On the biaxial strain in the (010) plane required for a chosen density in Y2HfTiO7 (Cm)

The aim is to find the biaxial strain in the (010) plane that brings the density of Y2HfTiO7 (Cm) to 5.000 g/cm³ with a tolerance of 0.005 g/cm³. Calculations are carried out at the PBE level in Quantum ESPRESSO 7.5. Runs are available exclusively at -3, -2, -1 and 0 %, and no intermediate settings were examined.

At 0 %, the first run returns 4.932 g/cm³.

The result to date is too low. It is established that stretching a crystal usually lowers its density, so the search continues with -1 %, for which a value of 4.965 g/cm³ is obtained.

The last two runs, joined by a straight line, indicate a setting of about -2.1 %. The nearest available choice is -2 %, returning 5.000 g/cm³.

This value meets the target within the tolerance, and no further calculations are required.